One candidate at a time, LDA calculations in ABINIT give the formation energy of 9 crystals of space group P3m1 until one reaches −2.60 eV/atom, within 0.05 eV/atom. Known from earlier calculations, the volume per atom values of the candidates are as follows.

```
candidate  volume per atom (Å³)
Sn3TeSeS                 26.088
Mg3ZnO4                  11.451
InAlSb2                  30.831
MgBeSe2                  20.667
Cd2HgS3                  24.075
GaAlN2                   10.605
MgCd2TeS2                26.158
Mg2HgS3                  22.754
Ga2InAs2N                19.694
```

In earlier results on crystals of space group P3m1, volumes per atom and formation energies mostly rise together: a larger volume per atom, a higher formation energy. That guides the choice. Sn3TeSeS comes first, with a formation energy of −0.41 eV/atom. To bring the value down, the next candidate has a smaller volume per atom: Mg3ZnO4 (11.451 Å³). It returns −2.60 eV/atom. Done in two runs: this crystal is the one that was looked for.